### Finding a crystal with a set effective electron mass among crystals that contain selenium

This part of the report searches 10 crystals that contain selenium for one with an effective electron mass of 0.15 mₑ, within 0.02 mₑ, and the effective electron mass of each candidate is calculated in turn with r2SCAN+rVV10 in VASP 6.6.1. The crystal structures used here had already been relaxed with r2SCAN before these calculations were carried out. The table below gives the band gap for each candidate, taken from earlier calculations.

```
candidate          band gap (eV)
Yb4Se3S (Pm-3m)             2.27
ZnCdSeS (P3m1)              1.24
Li2SeO4 (P2_1/c)            4.98
Ca3SeS2 (P-6m2)             2.28
ZnCd5SeS5 (P2)              1.48
Li8Se3SO16 (P1)             5.03
Y2Si2Se7 (C2/m)             0.84
CaY4CdSe8 (F-43m)           1.73
MgZnSeS (P3m1)              2.33
ZnCd2HgSe4 (P3m1)           0.50
```

For crystals that contain selenium, earlier results indicate that a larger band gap usually goes together with a larger effective electron mass. This helped in deciding which candidate to try. I started with MgZnSeS, and its effective electron mass comes out as 0.21 mₑ. Since the result is too high, I chose a crystal with a smaller band gap next, namely Yb4Se3S (2.27 eV), and it gives 0.33 mₑ. Against the rule of thumb, Yb4Se3S moved the result further from the target, which shows that the band gap alone does not decide the outcome, and the search goes on. Because the last result is too high, ZnCdSeS was taken next, as its band gap of 1.24 eV is smaller, and the calculation gives 0.14 mₑ. This is close enough to the target of 0.15 mₑ, so this crystal is the one that was sought, found after three runs.